Ge2N2O (Cmc2_1): finding the share of N replaced by P that gives the wanted gap between filled and empty levels

Using EV93 in VASP, I searched for the share of N replaced by P at which Ge2N2O (Cmc2_1) has a gap between filled and empty levels of 2.915 eV, within 0.020 eV. Structures came from an earlier relaxation with HSE06. Runs were only possible at 0, 4.17, 6.25 and 12.5 %, so the answer is limited to those points.

At 4.17 %, the first calculation comes out at 3.132 eV. To see which way to go from a value that is too high, a second run at 6.25 % is needed. It gives 3.086 eV. A straight line through the last two runs reaches the target at about 14.0 %. The nearest available setting is 12.5 %, which gives 2.909 eV. Close enough: the result is within tolerance, and three runs were needed in total.

The full list of runs, kept in the order they were carried out, is below.

| share replaced (%) | gap between filled and empty levels (eV) |
|---|---|
| 4.17 | 3.132 |
| 6.25 | 3.086 |
| 12.5 | 2.909 |